The ionisation energy of ZrGeO4 (I4_1/a) is to be brought to 7.50 eV, within 0.01 eV. The required thickness of a film with (001) faces is found by runs with optB88-vdW, done in SIESTA 5.4.2. Relaxation of the structures was done beforehand, with PBEsol. No settings other than 5.3, 7.9, 10.5 and 13.2 Å can be used for the runs.

At 13.2 Å, a first value of 7.65 eV is obtained.

Too high a value was returned by the first run. That run had been made at an extreme setting. For this reason the remaining candidates all lie on one side, and 10.5 Å is taken next. The result is 7.63 eV.

Moving on in the same direction, 7.9 Å is tried. It gives 7.62 eV.

The last step went the right way, but not far enough. So 5.3 Å is tried, further on. It gives 7.50 eV.

With this, the tolerance is met after four runs. No further runs are made.